## The lattice parameter a of Al3InAs2P2 (Pmm2) as a function of pressure

The aim is to find the pressure that brings the lattice parameter a of Al3InAs2P2 (Pmm2) to 4.031 Å, to within 0.001 Å. Calculations use PBE in GPAW 26.7.0. Only the settings 0, 0.5, 1 and 1.5 GPa are available for runs.

The first run, at 1 GPa, gives 4.021 Å. It is known that pressure usually shortens the lattice parameters. As the current value is too low, the search moves to 0 GPa and obtains 4.040 Å.

Drawing a straight line through the last two points puts the target near 0.47 GPa. We run the closest available setting, 0.5 GPa, and get 4.030 Å. That is close enough to the target of 4.031 Å, and the search stops here.